Exercise: which of 13 crystals of four elements has a band gap of 6.289 eV, within 0.200 eV? The band gap is calculated one candidate at a time with PBE0 in VASP. The geometries used here come from an earlier relaxation with PBEsol. Each candidate's mean atomic mass, known in advance, is given below.

```json
[
  {"candidate": "AlIn2AsP2 (Cm)", "mean atomic mass (u)": 65.58},
  {"candidate": "YbYAl2O6 (P-3m1)", "mean atomic mass (u)": 41.19},
  {"candidate": "LaScAl2O6 (Imm2)", "mean atomic mass (u)": 33.38},
  {"candidate": "Pb5TeSe2S2 (I4mm)", "mean atomic mass (u)": 138.57},
  {"candidate": "ZrHfTi2O8 (Pm)", "mean atomic mass (u)": 41.12},
  {"candidate": "Al3GaAs2P2 (R3m)", "mean atomic mass (u)": 45.31},
  {"candidate": "SnPbBi2O6 (Pmm2)", "mean atomic mass (u)": 83.99},
  {"candidate": "GaInCu2S4 (I-4)", "mean atomic mass (u)": 54.98},
  {"candidate": "ZnHgSeS (P3m1)", "mean atomic mass (u)": 94.25},
  {"candidate": "VZn2AsO7 (Cm)", "mean atomic mass (u)": 33.51},
  {"candidate": "Sc2GaInO6 (P-3m1)", "mean atomic mass (u)": 37.04},
  {"candidate": "La2ScAlO6 (I4/m)", "mean atomic mass (u)": 44.58},
  {"candidate": "Sc2SiGeO7 (Cm)", "mean atomic mass (u)": 27.51}
]
```

The choice is guided by a trend seen in earlier results for crystals of four elements: a higher mean atomic mass mostly comes with a smaller band gap.

A first calculation, for La2ScAlO6, yields a band gap of 5.677 eV.

This is too low, so a crystal with a lower mean atomic mass is tried next: VZn2AsO7, whose mean atomic mass is 33.51 u. It gives 4.934 eV.

The result for VZn2AsO7 moved away from the target, against the rule of thumb. The mean atomic mass is therefore not the only factor. The search continues. Since the result falls short of the target, the next candidate is chosen with a lower mean atomic mass. This is Sc2SiGeO7, with a mean atomic mass of 27.51 u, and its calculation yields 7.303 eV.

The value exceeds the target, so the choice moves to a higher mean atomic mass. LaScAl2O6 (33.38 u) gives 6.248 eV.

The search therefore ends with this crystal.